Among 11 crystals that contain zinc, one with a band gap of 2.132 eV, within 0.100 eV, is sought. Calculations use RPBE in SIESTA, one candidate per run. Structures: relaxed in advance with PBEsol, not with the method used for these values. The candidates and their known mean atomic mass values are as follows.

```
candidate,structure,mean atomic mass (u)
Li3Zn2,R-3m,30.3
ZnS,P3m1,48.7
NaZnSb,P4/nmm,70.0
SrZn2Ge2,I4/mmm,72.7
Zn4TeSe2S,C2/m,72.4
MgZn3O4,Cm,35.6
Sc2ZnSiO6,P-6m2,27.9
ZnAl2S4,spinel,35.4
ZnCO3,R-3c,25.1
ZnSiN2,R-3m,30.4
MgZn3CdS5,R3m,49.3
```

The choice of candidate follows a trend seen in earlier results for crystals that contain zinc. There, a higher mean atomic mass mostly comes with a smaller band gap. Starting with SrZn2Ge2, the calculated band gap is 0.000 eV. Since the value falls short of the target, ZnS is chosen next for its lower mean atomic mass of 48.7 u. Result: 2.732 eV. A straight line through the last two results places the target at a mean atomic mass of about 54.0 u. Of the remaining candidates, MgZn3CdS5 is nearest, at 49.3 u, and gives 2.120 eV. This is the crystal sought, and the search ends.